Among 11 crystals that contain tantalum, which one has a Young's modulus close to 42 GPa? We accept anything within 5 GPa. Each run is a PET-OMat-S+D3(BJ) calculation in UPET 0.3.1.

The table below lists the volume per atom for each candidate. These values come from earlier calculations.

| candidate | structure | volume per atom (Å³) |
|---|---|---|
| TaIrS4 | Pmn2_1 | 18.64 |
| TaNbBi2 | C2 | 22.48 |
| TaAlCl8 | P2 | 28.14 |
| TaGaC2 | P6_3mc | 13.48 |
| YTaCl8 | P2 | 27.94 |
| Ta2Br5Cl3 | Cm | 27.38 |
| TaVMo2O11 | R3m | 15.07 |
| TaNb2Bi3 | Cm | 22.49 |
| TaReS4 | Pm | 17.82 |
| Ta3VO10 | P1 | 11.67 |
| TaCu3TeSe3 | R3m | 22.31 |

For crystals that contain tantalum, a larger volume per atom mostly goes with a lower Young's modulus. That is what earlier results show. So it guides which candidate we pick. The search begins with TaNbBi2. Its Young's modulus is 111 GPa. Above target. We go to TaAlCl8, with its larger volume per atom of 28.14 Å³, and get 10 GPa. The last two results define a straight line. That line reaches the target near a volume per atom of 26.35 Å³. So we take Ta2Br5Cl3, at 27.38 Å³, and get 22 GPa. We fell short. So we pick TaNb2Bi3, which has a smaller volume per atom of 22.49 Å³. The result is 109 GPa. Here is where the search ends. The results so far, together with the rule we searched by, put the wanted crystal at a volume per atom between 22.49 Å³ and 27.38 Å³. None of the untried candidates falls in that window. The closest we got was Ta2Br5Cl3, at 22 GPa. That took four runs in total.